**Looking through crystals of three elements for the right estimated Vickers hardness**

To find which of 10 crystals of three elements reaches an estimated Vickers hardness of 3.7 GPa (within 0.1 GPa), I calculated candidates one after the other using GFN1-xTB in tblite 0.8.0.

Here is the bulk modulus for each candidate, taken from earlier calculations:

| candidate | bulk modulus (GPa) |
|---|---|
| In4P3N (P-43m) | 67 |
| Si6GeSn5 (P3m1) | 62 |
| In4AsP3 (Amm2) | 64 |
| Si5SnN8 (R-3m) | 230 |
| Al4AsP3 (R3m) | 69 |
| Si5Ge6Sn (Pmm2) | 75 |
| Si3Ge4Sn3 (R3m) | 64 |
| Si3Ge4Sn3 (Cm) | 68 |
| Al4AsP3 (P-4m2) | 70 |
| Si2Ge7Sn (Imm2) | 72 |

For crystals of three elements, previous results suggest that the bulk modulus and the estimated Vickers hardness mostly rise together. Candidates with a higher bulk modulus should therefore have a higher estimated Vickers hardness, and I chose on that basis.

Starting with Al4AsP3 (P-4m2), I got an estimated Vickers hardness of 5.3 GPa. The value was above the target. Going to a lower bulk modulus meant Si6GeSn5, at 62 GPa, which gave 2.9 GPa. To bring the value up, I chose Si3Ge4Sn3 (Cm), with a higher bulk modulus of 68 GPa, and it gave 4.2 GPa. To bring the value down, I chose In4AsP3, with a lower bulk modulus of 64 GPa, and it gave 3.3 GPa. With the result too low, In4P3N came next because of its higher bulk modulus (67 GPa). It gave 3.7 GPa. This one fits, and the search ended after five runs.